## Finding the biaxial strain in the (0001) plane that gives Zn (hcp) a target strain normal to the plane

We search for the biaxial strain in the (0001) plane that sets the strain normal to the plane of Zn (hcp) to -1.693 % within 0.600 %. Each run uses PBEsol in VASP 6.6.1. Calculations are available only at -2.4, -1.2, +1.2 and +2.4 %.

The initial setting is -1.2 %. It yields 0.737 %.

The result to date is too high. The next step follows from the fact that a crystal that is stretched in a plane usually gets thinner across it. Setting +1.2 % gives -1.502 %.

The search is complete after two runs, as this result lies within the tolerance.